Biaxial strain in its plane needed to reach a target film height in PtSe2 (single layer)

For PtSe2 (single layer), the question is which biaxial strain in its plane gives a film height of 2.680 Å, within 0.008 Å. Calculations with PBE, run in CP2K 2026.2, are used to answer it. Calculations are available only at the following settings: -2, -1, 0, +1 and +2 %.

At 0 %, the starting point, the result is 2.640 Å. Since the result is too low and a single run gives no direction, the next calculation is at −1 %. The result is 2.681 Å. The value of 2.681 Å at −1 % meets the target of 2.680 Å, so the search is complete after two runs.